Selecting one of the crystals of space group P6/mmm by its elastic constant C11

The search looks among 8 crystals of space group P6/mmm for one with an elastic constant C11 of 622.82 GPa, to within 20.00 GPa. Candidates are calculated one after the other with r2SCAN in the unnamed plane-wave code.

For each candidate, the volume per atom is already known from earlier calculations:

| candidate | volume per atom (Å³) |
|---|---|
| LiMgC12 | 8.577 |
| LaAg2 | 24.711 |
| LaCu2 | 20.619 |
| ZrNbB4 | 9.724 |
| ThLaRu6B4 | 13.527 |
| NaAu2 | 19.023 |
| IrSn | 19.799 |
| WO3 | 14.930 |

Among crystals of space group P6/mmm, a larger volume per atom has mostly gone with a lower elastic constant C11 in earlier results, and the search uses this as a guide. The calculation for LaCu2, the first candidate, gives 108.65 GPa. That is too low, so a crystal with a smaller volume per atom comes next: ZrNbB4, whose volume per atom is 9.724 Å³. It gives 592.75 GPa. On a straight line through the two latest results, the target corresponds to a volume per atom near 9.047 Å³. Next is LiMgC12, the closest of those left at 8.577 Å³. It gives 933.51 GPa. The search ended without a match. Judging by the results so far and the rule that guided the search, the wanted crystal should have a volume per atom between 8.577 Å³ and 9.724 Å³, but none of the untried candidates falls in that range. The closest result was that of ZrNbB4, at 592.75 GPa.